Finding the biaxial strain in the (001) plane that gives Li2CdSiO4 (C2/m) a target mean nearest-neighbour distance

For Li2CdSiO4 (C2/m), we look for the biaxial strain in the (001) plane that gives a mean nearest-neighbour distance of 1.905 Å within 0.001 Å, using PBE calculations in CP2K 2026.2. We restrict the calculations to the settings -2.4, -1.2, 0, +1.2 and +2.4 %, since the setup admits no others.

Starting at 0 %, we find 1.918 Å. The current value is too high. Since stretching a crystal usually moves its atoms apart, the search moves to -2.4 %, which gives 1.905 Å. This lies within the tolerance, and the search ends after two runs.